For FeTe2 (Pnnm), the task is to tune the share of Te replaced by Se until the mean nearest-neighbour distance is 2.473 Å to within 0.009 Å. The calculations were done with r2SCAN in the unnamed code. Keep in mind that runs are only possible at 0, 25, 50, 75 and 100 %, so the answer has to be one of those settings.

I started at 50 % and got 2.448 Å. That's too low, and from one run there's no telling which way to go, so the second run is at 100 %. It gives 2.361 Å.

A straight-line fit to the last two runs points to about 36 %. The nearest setting is 25 %, with a result of 2.493 Å. The target of 2.473 Å falls between the results for 25 % and 50 %, two neighbouring settings, yet neither one is close enough. 25 % comes nearest at 2.493 Å. Interpolating linearly between them puts the target at roughly 36 %.